## Searching among crystals that contain indium for a target band gap

Which of 14 crystals that contain indium has a band gap of 1.15 eV, within 0.10 eV, is settled here by calculating the candidates one after another with vdW-DF-cx in SIESTA. Prior to the calculations reported here, each structure was relaxed with r2SCAN. Already known for all candidates, the mean atomic mass is collected in the table below.

| candidate | structure | mean atomic mass (u) |
|---|---|---|
| InGe3H3O6 | R3m | 33.2 |
| AlIn2As2P | Cm | 72.9 |
| In3SbAs2 | P3m1 | 102.7 |
| LaYIn2O6 | P4/mmm | 55.3 |
| Al5InN6 | Cm | 27.8 |
| AlIn4BBi4P2 | C222 | 116.2 |
| Na5In3O4 | P2 | 43.6 |
| Al3InN4 | Cm | 31.5 |
| Al2GaInO6 | R3 | 33.5 |
| In3Cu5O4 | C2 | 60.5 |
| Al2GaIn2N5 | I-4m2 | 42.3 |
| AlGaInAs3 | I4mm | 72.7 |
| GaInP2 | P3m1 | 61.6 |
| Y6ScInN8 | P2/m | 50.3 |

Earlier results for crystals that contain indium show that those with a higher mean atomic mass mostly have a smaller band gap. This guides the choice among the candidates.

For AlIn2As2P, the first candidate, the band gap comes out as 0.69 eV. To bring the value up, the next candidate is GaInP2, whose mean atomic mass is lower at 61.6 u. The result is 0.65 eV. Moving away from the target, the result for GaInP2 runs against the rule of thumb, and mean atomic mass evidently is not all that counts. The search goes on. Next comes Y6ScInN8, chosen for its lower mean atomic mass of 50.3 u because the last result was too low, and it yields 0.43 eV. With Y6ScInN8, the result departs from the target rather than approaching it, so mean atomic mass does not account for everything. The search proceeds. To bring the value up, the next candidate is InGe3H3O6, whose mean atomic mass is lower at 33.2 u. The result is 2.25 eV. A straight line through the last two results puts the target at a mean atomic mass of about 43.5 u. Of the candidates left, Na5In3O4 comes nearest at 43.6 u, and it gives 0.00 eV. The last two results, joined by a straight line, point to a mean atomic mass of about 38.3 u. With 42.3 u, Al2GaIn2N5 comes closest of the remaining candidates. Its result is 1.11 eV. With this result inside the tolerance, the search among crystals ends after six runs.